**The electron affinity of ZrHf4Se10 (single layer) as a function of biaxial strain in its plane**

Using PBEsol in GPAW, we search for the biaxial strain in its plane that gives ZrHf4Se10 (single layer) an electron affinity of 4.985 eV, within a tolerance of 0.005 eV. In this set of calculations, runs are possible at 0, +1.2, +2.4 and +4.8 % and nowhere in between.

At 0 %, the first result is 5.090 eV.

We started at the edge of the range and landed too high. From here the search can only go one way, so we try +2.4 %. This gives 5.034 eV.

Drawing a straight line through the last two results, we expect the target at about +4.5 %. At +4.8 %, the nearest setting we can use, the result is 4.984 eV.

This lands close enough to 4.985 eV, and we stop.